Target for CaO (rock salt): a density of 3.89 g/cm³, within 0.03 g/cm³. I change the pressure and calculate each setting with PET-MAD-S 1.6 in UPET. I can only run the calculations at 0, 5, 10, 15 and 20 GPa.

Run 1 at 0 GPa: 3.37 g/cm³.

Result is too low. From physics, pressure raises the density. Next I ran 5 GPa, and it gave 3.52 g/cm³.

The last two runs, joined by a straight line, point to about 17.3 GPa. The closest I can take is 15 GPa, which gives 3.77 g/cm³.

By a straight line through the last two results, the target lies at about 19.8 GPa. I ran the nearest setting, 20 GPa, and got 3.88 g/cm³.

Good enough: the result is within tolerance, and I made four runs in total.